For In3CoCu (P3m1), the biaxial strain in the (11-20) plane giving a mean nearest-neighbour distance of 2.6821 Å within 0.0030 Å is sought by calculation (PBE, SIESTA). Available settings for the runs: -1, 0, +1 and +2 %. No other values can be run.

Starting at 0 %, the result is 2.6644 Å. With the value too low, +2 % is taken next, since stretching a crystal usually moves its atoms apart. Obtained: 2.6910 Å.

A straight line through the last two runs reaches the target at about +1.3 %. Nearest available setting +1 %: 2.6769 Å. +1 % and +2 % are adjacent settings. The target 2.6821 Å lies between their results, but neither is within tolerance. Closest: +1 %, with 2.6769 Å. Linear interpolation between the two reaches the target at about +1.4 %.